### Searching crystals that contain aluminium for a given band gap

We want to find, among 11 crystals that contain aluminium, a crystal with a band gap of 1.8 eV, allowing 0.2 eV either way. The band gap is calculated one candidate after another with G0W0@LDA in ABINIT. The crystal structures used here had been relaxed beforehand with another method, PBE. We begin with the mean atomic mass, already known for each candidate and collected in the table.

```
candidate,mean atomic mass (u)
GaAlAs2 (P3m1),61.6
Al2GaN3 (P3m1),27.6
AlN (rock salt),20.5
TaMnAlRh (F-43m),91.4
InAlSb2 (P-4m2),96.3
AlAs (zinc blende),51.0
Al2AsP (P3m1),40.0
AlN (P6_3/mmc),20.5
Al3Sb2As (P3m1),66.6
Al3AsP2 (P3m1),36.3
Al3SbAs2 (P3m1),58.8
```

Earlier results for crystals that contain aluminium show that mean atomic mass and band gap mostly move in opposite directions, so that a higher mean atomic mass tends to go with a smaller value of band gap. We use this to guide the choice among the candidates. We start with Al2AsP, for which the calculation gives 2.2 eV. This is too high, so we turn to a crystal with a higher mean atomic mass: AlAs, whose mean atomic mass is 51.0 u. It gives 1.9 eV. With this result the search ends, since the crystal matches the target of 1.8 eV.